For ZrTiGe2 (Amm2), the strain along [100] under uniaxial stress giving a mean nearest-neighbour distance of 2.6670 Å within 0.0009 Å is sought through PBE calculations in CP2K 2026.2. Runs are available at -1.5, -0.75, 0, +0.75 and +1.5 % and at no intermediate values.

The first run, at +0.75 %, gives 2.6806 Å.

Because stretching a crystal usually moves its atoms apart, a result that is too high points to -0.75 % as the next setting. This run gives 2.6715 Å.

Next comes -1.5 %, the setting closest to the linear estimate of about -1.49 %. It gives 2.6671 Å.

The result agrees with the target of 2.6670 Å within the tolerance, and the search is complete.